The aim is to find the strain along [100] under uniaxial stress at which the minimum direct gap of Si2GeSnO8 (Cmm2) reaches 2.93 eV, within 0.01 eV. Calculations with rSCAN in VASP answer this. The crystal structures had been relaxed with PBEsol before these calculations. Runs could be carried out at 0, +1.2, +2.4 and +3.6 % and at no other setting.

The initial setting is 0 %. It gives 3.16 eV. The first run was made at an extreme setting. Its result was too high. This left only the settings on one side as candidates. The next choice was +1.2 %, which gave 3.08 eV. A straight line through the last two runs reaches the target at about +3.4 %. The nearest available setting is +3.6 %, which gives 2.93 eV. This result lies within the tolerance, so the search ends here.

For reference, the following table gathers the runs in their original order.

| strain (%) | minimum direct gap (eV) |
|---|---|
| 0 | 3.16 |
| 1.2 | 3.08 |
| 3.6 | 2.93 |